The search seeks, among 11 crystals that contain nitrogen, one with a mean nearest-neighbour distance of 2.0971 Å to within 0.0100 Å, calculating each candidate in turn with MACE-MPA-0 in MACE 0.3.16. The mean atomic mass of each candidate is already known:

```
candidate          mean atomic mass (u)
MgSiN2 (I-42d)                    20.10
Sc6TiAlN8 (Fm-3m)                 28.54
Sc2BN3 (P-3m1)                    23.79
LaTaCd2N4 (I-4m2)                 75.09
AlGa2N3 (I-4m2)                   34.74
ScAlInN3 (Cm)                     38.13
Ga2AsN (P3m1)                     57.09
NbRuN2 (I4_1/amd)                 55.50
ScN (zinc blende)                 29.48
NbAlCN (P3m1)                     36.48
Nb4WC2N3 (P-6m2)                  62.15
```

Candidates are selected according to a trend among crystals that contain nitrogen: earlier results show that a higher mean atomic mass mostly goes with a larger mean nearest-neighbour distance.

Starting with AlGa2N3, the result is 1.9347 Å. To raise the result, Ga2AsN, with a higher mean atomic mass of 57.09 u, is calculated next: 2.1180 Å. From the last two results, a linear estimate gives a mean atomic mass of about 54.54 u. The closest candidate left is NbRuN2 (55.50 u), which gives 2.1045 Å. At 2.1045 Å, NbRuN2 meets the target of 2.0971 Å in three runs.